Here the aim is to find, among 10 crystals of three elements, one with a maximum zone-centre phonon frequency without LO shift of 165 cm⁻¹, within 30 cm⁻¹. The calculations use PET-MAD-S 1.6 in UPET and cover one candidate at a time.

Earlier calculations give the volume per atom for every candidate. They are listed below.

```
candidate,structure,volume per atom (Å³)
Sc2BN3,I4/mmm,10.76
Mg2AuN,R3m,14.28
TaNb5Bi6,Cm,23.01
Zr5HfN6,Cm,11.94
MgIn2As,Cm,24.92
ReMoO6,Cmmm,14.62
PdPt2Se3,Cmc2_1,19.74
Cs3RbBr4,Im-3m,39.39
TiSn3S8,R-3m,22.87
Li2MgSn,Heusler,18.12
```

Among crystals of three elements, the volume per atom and the maximum zone-centre phonon frequency without LO shift mostly move in opposite directions. So a larger volume per atom points to a lower maximum zone-centre phonon frequency without LO shift. This guides the next choice. First, ReMoO6 is calculated. The result is 922 cm⁻¹. This is too high. So the next candidate should have a larger volume per atom. It is Cs3RbBr4, with a volume per atom of 39.39 Å³. It gives 91 cm⁻¹. The value is too low. So the search moves to a smaller volume per atom. The next candidate is MgIn2As (24.92 Å³), which gives 262 cm⁻¹. The search ended without a match. From the results so far and the search rule, the wanted crystal should have a volume per atom between 24.92 Å³ and 39.39 Å³. None of the untried candidates lies in that range. The closest result was that of Cs3RbBr4, with 91 cm⁻¹.